### Which of the crystals that contain arsenic has the wanted Young's modulus

The question is which of 11 crystals that contain arsenic has a Young's modulus of 100.52 GPa, within 2.00 GPa. I calculate the Young's modulus with PET-OMat-S in UPET, one candidate at a time.

Earlier calculations give the volume per atom for each candidate, listed below.

<table>
<tr><th>candidate</th><th>volume per atom (Å³)</th></tr>
<tr><td>AlGa5In2As8 (Cm)</td><td>25.23</td></tr>
<tr><td>Ga5As2P3 (R3m)</td><td>22.00</td></tr>
<tr><td>Cd2BiAsS6 (P-31m)</td><td>25.98</td></tr>
<tr><td>AuAsO2 (R-3m)</td><td>14.89</td></tr>
<tr><td>GaIn3As4 (P-43m)</td><td>28.14</td></tr>
<tr><td>Al4CoAs4Se (R3m)</td><td>23.06</td></tr>
<tr><td>Al8As7P (Pmm2)</td><td>23.19</td></tr>
<tr><td>Al3AsP2 (Imm2)</td><td>21.71</td></tr>
<tr><td>PdAs2O6 (P-31m)</td><td>11.11</td></tr>
<tr><td>AlGaIn2Sb3As (Pmm2)</td><td>31.52</td></tr>
<tr><td>Nb2AlAsS4 (P-3m1)</td><td>19.10</td></tr>
</table>

The choice follows a trend from earlier results for crystals that contain arsenic: a larger volume per atom mostly comes with a lower Young's modulus.

My first calculation is for AlGaIn2Sb3As and gives 60.08 GPa.

The value is too low. Next is AlGa5In2As8, with a smaller volume per atom of 25.23 Å³, and it gives 81.98 GPa.

The linear estimate from the last two results points to a volume per atom of about 19.91 Å³. Nb2AlAsS4 is nearest among those left, with 19.10 Å³, and comes out at 98.52 GPa.

This lies within the tolerance, so the search ends with this crystal after three runs.